**Finding a crystal with a given maximum zone-centre phonon frequency without LO shift among crystals of four elements**

This study searches among 12 crystals of four elements for one with a maximum zone-centre phonon frequency without LO shift of 310.3 cm⁻¹, to within 20.0 cm⁻¹, calculating candidates one by one with PET-OMat-S in UPET. The following table lists the candidates together with their known mean atomic mass.

| candidate | structure | mean atomic mass (u) |
|---|---|---|
| ZrHf2CN2 | P-3m1 | 81.4 |
| NiCuSe2S2 | P2/m | 57.4 |
| Zn3Cd2Te2S3 | R3m | 77.2 |
| MgPb2Te2Se | I4mm | 128.8 |
| Ti2SnPbO6 | P4/mmm | 51.8 |
| NiIrSiGe | P2_1/m | 87.9 |
| Al2GaIn2As5 | R3m | 72.8 |
| ScTaPb2O6 | Pmm2 | 73.6 |
| InBiTeS2 | Imm2 | 103.1 |
| Rb2CdSnBr6 | P4/mmm | 88.1 |
| GaB3As2N2 | Amm2 | 35.0 |
| LiCo4Bi2P | P4/mmm | 86.5 |

Previous work on crystals of four elements indicates that a higher mean atomic mass usually accompanies a lower maximum zone-centre phonon frequency without LO shift. This relation helps decide which candidate to try next.

1. The search starts with Al2GaIn2As5. Its calculated maximum zone-centre phonon frequency without LO shift is 354.1 cm⁻¹.
2. The result lies above the target, so the next choice is Zn3Cd2Te2S3, with a higher mean atomic mass of 77.2 u. This gives 304.9 cm⁻¹.

This is the crystal the search was looking for, so no further candidates need to be checked.